**Finding the biaxial strain in the (11-20) plane that gives AlGaIn2O6 (P-6m2) a wanted band gap**

For AlGaIn2O6 (P-6m2), we look for the biaxial strain in the (11-20) plane that brings the band gap to 1.70 eV, within 0.02 eV. Each setting is calculated with PBE, using VASP. The available settings are -1.5, 0, +1.5 and +3 %. Runs at other values are not possible.

Run 1 is at 0 %. It gives 1.61 eV. This is too low, and one run does not show which way to go, so a second run is made at +3 %. It gives 1.32 eV.

The linear estimate from the last two runs is about -0.9 %. The nearest setting that can be used is -1.5 %. It gives 1.71 eV. That is close enough to the target 1.70 eV, and the search ends after three runs.